A transverse speed of sound of 2.973 km/s, to within 0.070 km/s, is sought among 11 crystals of space group P4mm that contain nitrogen. Each candidate in turn is calculated with MACE-MPA-0 in MACE 0.3.16. Values of the volume per atom for all candidates, obtained in earlier calculations, are collected in the table below.

| candidate | volume per atom (Å³) |
|---|---|
| TiVCN | 9.38 |
| TiMoCN | 10.16 |
| HfTiCN | 11.14 |
| ZrHfTi2N4 | 10.93 |
| CaNbNO2 | 13.87 |
| ZrTi2NbN4 | 10.73 |
| Ta3W3N4 | 11.70 |
| ZrTi2TaN4 | 10.70 |
| TiNbCN | 10.56 |
| NbCr2WN2 | 11.05 |
| Ta3V3N4 | 10.92 |

Previous work on crystals of space group P4mm that contain nitrogen shows that a larger volume per atom usually goes with a lower transverse speed of sound. Within crystals of space group P4mm that contain nitrogen, this serves as a guide when choosing which candidate to calculate.

The first candidate is TiVCN, with a transverse speed of sound of 5.450 km/s.

Too high, so the search moves to a larger volume per atom. Ta3W3N4, at 11.70 Å³, yields 2.435 km/s.

On a straight line through the two latest results, the target corresponds to a volume per atom of about 11.29 Å³. Among the remaining candidates HfTiCN is nearest, with 11.14 Å³. Its value is 4.309 km/s.

The search ends here without a result. By the rule applied and the data gathered, the volume per atom of the wanted crystal ought to lie between 11.14 Å³ and 11.70 Å³. No remaining candidate has a value in this window. The closest approach was 2.435 km/s, for Ta3W3N4.